At which pressure does the minimum direct gap of AlB2N3 (R32) reach 2.627 eV, within 0.008 eV? Answered by r2SCAN+rVV10 calculations in the unnamed plane-wave code. The settings are limited to 0, 0.5, 1 and 2 GPa.

At 2 GPa the result is 2.538 eV. With the first run at an end of the range and its value too low, only one direction is left. Running 0.5 GPa gives 2.642 eV. Since the target falls between 0.5 GPa and 2 GPa, 1 GPa is tried. It gives 2.604 eV. 0.5 GPa and 1 GPa are neighbouring settings, and the target of 2.627 eV falls between their results, yet neither result is within tolerance. The search ends without a match. The closest result is 2.642 eV, for 0.5 GPa. Linear interpolation puts the target at about 0.70 GPa.